Calculations with PBEsol in VASP, one candidate at a time, should find which of 15 crystals of space group P2/m has a maximum zone-centre phonon frequency without LO shift of 181.7 cm⁻¹ within 30.0 cm⁻¹. Earlier calculations give the volume per atom of each candidate, as the following table lists.

| candidate | volume per atom (Å³) |
|---|---|
| CaLuScTe2Se2 | 28.244 |
| Nb2O5 | 13.709 |
| MnFeCo2 | 10.926 |
| Ti3GeO8 | 10.138 |
| Sn4Pb2Te3Se3 | 29.364 |
| AuBiTe4 | 30.124 |
| Ti2SiGe | 14.828 |
| TiTaMo2 | 15.919 |
| Al5Co | 14.356 |
| LuScIn2N4 | 12.383 |
| Al2CoCu | 12.488 |
| TiAl | 15.905 |
| ZrHf2GeO8 | 11.724 |
| NaMgHCl2 | 17.947 |
| Si3SnO8 | 8.877 |

Earlier results for crystals of space group P2/m guide the search. In these crystals, the maximum zone-centre phonon frequency without LO shift is mostly lower when the volume per atom is larger.

The first candidate, Ti2SiGe, gives 353.9 cm⁻¹.

Too high, so we pick a crystal with a larger volume per atom, namely NaMgHCl2 at 17.947 Å³. It yields 1662.1 cm⁻¹.

The value for NaMgHCl2 moves the wrong way. Clearly the volume per atom is not all that counts. A larger volume per atom should bring the value down, so we try AuBiTe4 (30.124 Å³) and find 162.2 cm⁻¹.

That matches the target of 181.7 cm⁻¹, and the search stops after three runs.